We want a crystal with a volume per atom of 23.49 Å³, to within 0.40 Å³, from a list of 15 crystals that contain aluminium. The calculations, with r2SCAN in the unnamed plane-wave code, go one candidate at a time. Each candidate comes with a known mean atomic mass, as listed here.

```
candidate	structure	mean atomic mass (u)
ScAl2Cu3O6	C2/m	32.1
ScAlCu2SeS3	P1	46.8
Sc2AlBiO6	P-6m2	42.2
Al2CuRu	Cmme	54.6
Ti4Al2CN	P-3m1	33.9
Al2SnPbO6	P4/mmm	47.6
Al2CuIr	Heusler	77.4
AlGaIn2O6	Pm	42.2
TiAlN	I-4m2	29.6
TiAlMo2	P4/mmm	66.7
GaAlSb2	C2/m	85.1
AlBN2	P3m1	16.5
AlCo2O4	spinel	29.8
AlGaPN	Pmm2	35.4
Sc4Al3Cu	Im-3m	40.5
```

In earlier results for crystals that contain aluminium, the mean atomic mass and the volume per atom have mostly risen together, so that a higher mean atomic mass meant a larger volume per atom. The search follows this trend.

Starting with AlCo2O4, we find a volume per atom of 9.75 Å³. This is too low, so the next candidate should have a higher mean atomic mass: GaAlSb2, with 85.1 u. It gives 23.27 Å³. With this, the target of 23.49 Å³ is met within the tolerance, and the search among the crystals is over.